Matching a required density of states near the Fermi level within crystals that contain tantalum

Among 12 crystals that contain tantalum, a density of states near the Fermi level of 0.24 states/eV per atom, within 0.02 states/eV per atom, is sought. Each candidate is calculated in turn with revTPSS in VASP 6.6.1. All calculations used structures relaxed earlier with PBE. Each candidate is listed with its known mean atomic mass:

| candidate | mean atomic mass (u) |
|---|---|
| Ta3NbSi4 (Pmmm) | 93.5 |
| TaGe2B (R3m) | 84.3 |
| ZrTa3Si4 (Pm) | 93.3 |
| Ta2AlCu (Pmmm) | 113.1 |
| TaAl3 (I4/mmm) | 65.5 |
| TaPd3 (I4/mmm) | 125.1 |
| TaSiC2 (R3m) | 58.3 |
| Ba2TaRuO6 (P4/mmm) | 65.3 |
| HfTaSi4 (F222) | 78.6 |
| ZrTaSiGe (Pmmm) | 93.2 |
| TaCo2 (cubic Laves) | 99.6 |
| K2TaNbS6 (Pmm2) | 54.4 |

Among crystals that contain tantalum, those with a higher mean atomic mass have mostly had a higher density of states near the Fermi level in earlier results, and the search uses this.

The first candidate is TaAl3, with a density of states near the Fermi level of 0.17 states/eV per atom. The value lies below the target, so HfTaSi4 is chosen for its higher mean atomic mass, 78.6 u. It yields 0.23 states/eV per atom. This is within the tolerance, and the search stops at this crystal after two runs.